Adjustment of strain along [010] under uniaxial stress to obtain a prescribed volume per atom for NaHO (Cmcm)

It is to be determined at which strain along [010] under uniaxial stress the volume per atom of NaHO (Cmcm) reaches 11.17 Å³, within 0.02 Å³. This is answered by calculations with PBE in GPAW. Only the settings -4.5, -3, -1.5 and 0 % are available for runs.

The first run is made at 0 % and gives 11.30 Å³. The next setting is -3 %, since the value so far is too high and stretching a crystal usually gives it more volume. The run with -3 % returns 11.02 Å³.

A linear estimate places the target at about -1.4 %. Since -1.5 % is the nearest setting available, the next run is made there, with a result of 11.16 Å³. With this result inside the tolerance, the search is complete after three runs.